For CaSO4 (Cmcm), the biaxial strain in the (001) plane is sought at which its band gap comes to 6.21 eV, within 0.01 eV, by means of PBEsol calculations performed with VASP. Calculations are available only at -2.4, -1.6, -0.8 and 0 %, so the answer can be given only in terms of these settings.

At 0 %, the initial run produces 6.06 eV.
The opening run used a setting at the limit of the range, and its value turned out to be too low. This left only one side of the range open, so the search moved on to −0.8 %, where the value was 6.11 eV.
A linear estimate based on the last two runs puts the target near −2.40 %. Since the closest setting available is −2.4 %, the run is made there, with a result of 6.21 eV.
This lies within the tolerance of the target, and the search therefore ends here.